### Matching a required volume per atom within a set of crystals that contain silicon

One candidate at a time, PBE calculations in VASP give the volume per atom of 10 crystals that contain silicon, until one reaches 35.5 Å³ within 0.4 Å³. The table below gives the known mean atomic mass for every candidate.

| candidate | mean atomic mass (u) |
|---|---|
| MoSi5 (P4/mmm) | 39.4 |
| NaSi2P3 (P-3m1) | 28.7 |
| CsSi2 (fluorite) | 63.0 |
| ZrSi2O6 (P-3m1) | 27.0 |
| Si4Sn (P-3m1) | 46.2 |
| SiGe2 (fluorite) | 57.8 |
| WSi4 (Ccce) | 59.2 |
| SiC (R-3m) | 20.0 |
| MgSi3N (Pm-3m) | 24.5 |
| ScSiS4 (P4/mmm) | 33.5 |

In crystals that contain silicon, the volume per atom is mostly larger when the mean atomic mass is higher, as earlier results show. The search uses this trend to pick candidates.

The first run, for ZrSi2O6, yields a volume per atom of 9.2 Å³.

To raise the result, the search moves to a higher mean atomic mass, choosing CsSi2 (63.0 u). Its result is 35.5 Å³.

This crystal is the one that was looked for, and the search ends after two runs.